### Searching crystals that contain boron for a chosen effective electron mass

The aim is to find, among 11 crystals that contain boron, one with an effective electron mass of 0.532 mₑ, within 0.040 mₑ. Candidates are calculated one after another with PBEsol in SIESTA 5.4.2. The crystal structures were relaxed beforehand with r2SCAN.

The minimum direct gap of each candidate is known from earlier calculations:

```
candidate  structure  minimum direct gap (eV)
Ca2HgB2O6       R-3m                     1.35
HgPb2B2O6       R-3m                     1.76
K2InBO4        F-43m                     1.99
B3AsO6            C2                     4.85
Sc3AlB2N6         Cm                     2.26
GaB3P4            Cm                     0.76
Ga3B2P5          R3m                     0.70
Sr2HgB2O6       R-3m                     1.56
AlIn3B2N6         Cm                     0.80
Ba2HgB2O6       R-3m                     1.84
B5Sb3As2        Imm2                     0.83
```

For crystals that contain boron, earlier results show that the effective electron mass is mostly larger where the minimum direct gap is larger. This helps in choosing which candidate to try.

Sr2HgB2O6 is calculated first. The result is 0.383 mₑ. Too low. The search moves to a larger minimum direct gap and takes K2InBO4 (1.99 eV). Its result is 0.392 mₑ. The value lies below the target, so the next candidate needs a larger minimum direct gap. Sc3AlB2N6, with 2.26 eV, gives 1.576 mₑ. The search ends without a match. Based on the results so far and the rule that guided the search, the wanted crystal should have a minimum direct gap between 1.99 eV and 2.26 eV. None of the untried candidates falls in that range. The closest result was that of K2InBO4, at 0.392 mₑ.